## Target band gap in crystals that contain scandium

Among 12 crystals that contain scandium, the target is a band gap of 0.519 eV to within 0.100 eV. Calculations use WC in SIESTA and treat one candidate at a time.

The candidates and their formation energies, as obtained in earlier calculations, are as follows.

| candidate | structure | formation energy (eV/atom) |
|---|---|---|
| Sc3TiO6 | P-62m | -3.30 |
| ScInN2 | P4/mmm | -1.09 |
| Sc4AlGaIn2N8 | Cm | -1.35 |
| LuScBiSb | R3m | -0.88 |
| KMg2ScF8 | Cm | -3.54 |
| Sc2AlGaN4 | Cm | -1.56 |
| ScZn2Al3O8 | R-3m | -2.90 |
| Sc4AlIn3N8 | Cm | -1.30 |
| MgScZr6Si8 | C2 | -0.85 |
| ScGaBi2O6 | R3 | -2.01 |
| ScZn2Al2InO8 | Pm | -2.50 |
| ScInSiGeO7 | P1 | -2.49 |

Within crystals that contain scandium, earlier results link a higher formation energy to a smaller band gap in most cases. Candidates are chosen with this in mind. Candidate 1, ScZn2Al2InO8, yields 2.474 eV. Since the value is above the target, the next candidate has a higher formation energy: Sc4AlGaIn2N8 at -1.35 eV/atom, giving 0.966 eV. Linear estimate from the last two results: a formation energy of about -1.01 eV/atom. Nearest remaining candidate: ScInN2 (-1.09 eV/atom). Result: 0.460 eV. This is the crystal the search was looking for.